The task is to find, among 14 films that contain calcium, one whose surface energy is 1.44 J/m² to within 0.04 J/m². Each candidate is calculated separately with r2SCAN in VASP.

The table below lists the mean nearest-neighbour distance of every candidate, taken from earlier calculations.

| candidate | crystal structure | film | mean nearest-neighbour distance (Å) |
|---|---|---|---|
| CaSe(110) | rock salt | 6.2 Å | 2.921 |
| CaB6(110) | Pm-3m | 5.9 Å | 1.838 |
| SrCaPCl(110) | P4/mmm | 15.2 Å | 2.879 |
| Ca2BrN(11-20) | R-3m | 3.7 Å | 2.402 |
| CaF2(010) | Pmc2_1 | 8.3 Å | 2.232 |
| Ba2CaMoO6(110) | Fm-3m | 11.8 Å | 2.122 |
| CaAl2O4(010) | P2_1/m | 9.4 Å | 1.934 |
| Ca2Si(111) | antifluorite | 4.1 Å | 3.099 |
| Ca2TeSe(11-20) | R3m | 4.7 Å | 2.798 |
| CaAg(001) | Cmcm | 4.6 Å | 2.915 |
| CaCl2(010) | Pnnm | 16.2 Å | 2.716 |
| CaLaAlO4(100) | I4mm | 9.3 Å | 2.020 |
| CaSi2(11-20) | R-3m | 3.9 Å | 2.507 |
| CaZn2Sb2(10-11) | P-3m1 | 10.2 Å | 2.739 |

Among films that contain calcium, a larger mean nearest-neighbour distance mostly goes with a lower surface energy, according to earlier results. We use this to choose the next candidate.

We begin with CaAg(001). Its surface energy comes out as 0.72 J/m². The result is below the target. We therefore turn to a crystal with a smaller mean nearest-neighbour distance, namely CaSi2(11-20) (2.507 Å), and obtain 0.91 J/m². This is too low, so the next candidate should have a smaller mean nearest-neighbour distance: CaF2(010), with 2.232 Å. It gives 0.79 J/m². This runs against the rule of thumb: CaF2(010) takes us further from the target. Other factors besides the mean nearest-neighbour distance play a part, so the search goes on. Since the value is too low, we choose CaB6(110), whose mean nearest-neighbour distance is smaller, at 1.838 Å. Its result is 3.05 J/m². A linear estimate based on the last two results points to a mean nearest-neighbour distance of about 2.119 Å. We take Ba2CaMoO6(110), whose mean nearest-neighbour distance of 2.122 Å is closest among those left, and get 1.00 J/m². From a straight line through the two latest results, we expect the target near a mean nearest-neighbour distance of 2.061 Å. The nearest remaining candidate is CaLaAlO4(100), with 2.020 Å, which gives 1.46 J/m². Since this result lies within the tolerance, this crystal is the one sought.